For Al3GaO6 (R3), we seek the share of Al replaced by Sc that yields a lattice parameter c of 14.177 Å to within 0.050 Å, by means of SevenNet-0 calculations in SevenNet. The search is restricted to the discrete settings 0, 33.3, 66.7 and 100 %.

An initial run at 33.3 % yields 13.534 Å. The value is too low. Since one run alone does not show which way to proceed, a further run is made at 0 %, which yields 13.253 Å. Since the last step led away from the target, the search moves to the other side, at 66.7 %, where the value is 13.696 Å. Moving further in the same direction, to 100 %, is required, as the last step did not go far enough. The result is 14.201 Å. The result agrees with 14.177 Å to within the tolerance, so the search ends here, after four runs in total.